# Determination of the strain along [0001] under uniaxial stress that yields a target mean nearest-neighbour distance in Si4SnC5 (P3m1)

We determine the strain along [0001] under uniaxial stress at which the mean nearest-neighbour distance of Si4SnC5 (P3m1) reaches 1.938 Å to within 0.002 Å, using PBE calculations performed with GPAW. Runs could be performed exclusively at -2, -1, 0, +1 and +2 %, and no intermediate settings were considered.

An initial calculation at +1 % yields 1.926 Å.

The value obtained so far is too low. Since stretching a crystal usually moves its atoms apart, the next run used +2 %, which gave 1.938 Å. This value lies within the tolerance, and the search therefore ends after two runs.